Screening crystals of three elements by Debye temperature

The target is a Debye temperature of 438 K, with a tolerance of 20 K. There are 13 crystals of three elements to choose from. Each Debye temperature comes from a PET-OMat-S calculation in UPET 0.3.1.

The table below lists the mean nearest-neighbour distance of each candidate. These values come from earlier calculations.

\begin{tabular}{lrr}
\hline
candidate & structure & mean nearest-neighbour distance (Å) \\
\hline
ZrRu2N3 & P-3m1 & 2.1400 \\
TiTa2C2 & R-3m & 2.1706 \\
YPtSn & half-Heusler & 2.8825 \\
Al3P2N & Cmc2\_1 & 2.0809 \\
Nb2Co3Ni & P6\_3/mmc & 2.5040 \\
TiGa5Cu2 & I4/mmm & 2.6773 \\
Al3GaSb4 & P-43m & 2.6967 \\
TiAlO3 & R3c & 1.9163 \\
Mg2InAu & Pmm2 & 2.9275 \\
YInN2 & P3m1 & 2.2128 \\
Ti2CoCu & P4mm & 2.5496 \\
InNi4Ge & P-6m2 & 2.4381 \\
AlIn4Sb5 & Cm & 2.8028 \\
\hline
\end{tabular}

Earlier results for crystals of three elements show a trend. Those with a larger mean nearest-neighbour distance mostly have a lower Debye temperature. This trend guides the choice of candidates.

1. Candidate one is AlIn4Sb5. Its calculated Debye temperature is 195 K.
2. This lies below the target. Next is InNi4Ge, whose mean nearest-neighbour distance is smaller, at 2.4381 Å. Its result is 271 K.
3. This is too low. So a crystal with a smaller mean nearest-neighbour distance is next: ZrRu2N3, with 2.1400 Å. It gives 604 K.
4. From a straight line through the last two results, the mean nearest-neighbour distance should be about 2.2886 Å. YInN2, with 2.2128 Å, is the nearest one left. It gives 336 K.
5. The last two results, joined by a straight line, suggest a mean nearest-neighbour distance of about 2.1851 Å. TiTa2C2 is nearest among those left, at 2.1706 Å. It gives 487 K.

The search stops with no crystal found. To fit, a crystal would need a mean nearest-neighbour distance of at least 2.1706 Å and at most 2.2128 Å. This follows from the results of five runs and from the rule used to pick candidates. No remaining candidate has such a mean nearest-neighbour distance. The nearest value came from TiTa2C2, which has 487 K.